**Finding the biaxial strain in the (0001) plane at which Li3N (P6/mmm) reaches a target strain normal to the plane**

Calculations with PBEsol in Quantum ESPRESSO were used to determine the biaxial strain in the (0001) plane at which Li3N (P6/mmm) attains a strain normal to the plane of 0.041 %, within 0.010 %. Within this study, runs can be made at -1, -0.5, +0.5 and +1 % and at no other setting.

The first run, at +0.5 %, gives -0.046 %. At this stage the result was too low. It is known that a crystal that is stretched in a plane usually gets thinner across it, so -0.5 % was chosen next, giving 0.047 %. This lies within the tolerance, and the search for 0.041 % ended after two runs.